### Matching a target formation energy across crystals of space group P4mm that contain nitrogen

Which of 8 crystals of space group P4mm that contain nitrogen reaches a formation energy of -1.348 eV/atom, within 0.020 eV/atom? We answer this with HSE06 in the unnamed plane-wave code, calculating one candidate at a time.

Each candidate already has a mean nearest-neighbour distance from earlier calculations. The table collects these values.

```
candidate  mean nearest-neighbour distance (Å)
HfTiCN                                    2.18
TiVCN                                     2.04
TiNbCN                                    2.14
Nb2V2CN3                                  2.04
Zr2Nb2CN3                                 2.19
Ti2Nb2CN3                                 2.11
Hf2Nb2CN3                                 2.18
TiMoCN                                    2.11
```

Among crystals of space group P4mm that contain nitrogen, a larger mean nearest-neighbour distance mostly goes with a lower formation energy, according to earlier results. The search uses this to pick candidates.

We start with TiNbCN, whose formation energy comes out as -1.163 eV/atom. That is too high, so the next candidate has a larger mean nearest-neighbour distance: Hf2Nb2CN3, at 2.18 Å. It gives -1.336 eV/atom. That matches the target of -1.348 eV/atom within the tolerance, and the search ends after two runs.